At which biaxial strain in the (001) plane does the band gap of GaAlAs2 (P-4m2) come to 0.779 eV, within 0.020 eV? Calculations with WC in Elk answer the question. The calculations start from structures already relaxed with PBE. The data set contains runs at -2, -1, 0, +1 and +2 % only.

Starting at 0 %, the calculation gives 0.738 eV. That is too low, and one run does not show which way to go, so a second run follows at −1 %. It gives 0.783 eV. With this result inside the tolerance, the search is complete.